I look for the strain along the line at right angles to a shortest lattice vector under uniaxial stress at which the minimum direct gap of MoS2 (single layer) comes to 1.650 eV, within 0.007 eV, using PBE in GPAW. The available settings are -1.6, -0.8, 0, +0.8 and +1.6 %, and I have no runs between them.

My first run is at 0 % and yields 1.665 eV.

Too high so far. Since a single run does not fix the direction, I run at -1.6 % as well and get 1.730 eV.

Since the last step led away from the target, I switch to +1.6 % on the other side and obtain 1.597 eV.

The runs at 0 % and +1.6 % lie on either side of the target, so I go to +0.8 % between them and obtain 1.631 eV.

No setting meets the tolerance. The target of 1.650 eV lies between the results for 0 % and +0.8 %, which are neighbours, but neither is close enough. The closest is 0 % with 1.665 eV, and a straight line between the two results reaches the target at about +0.35 %.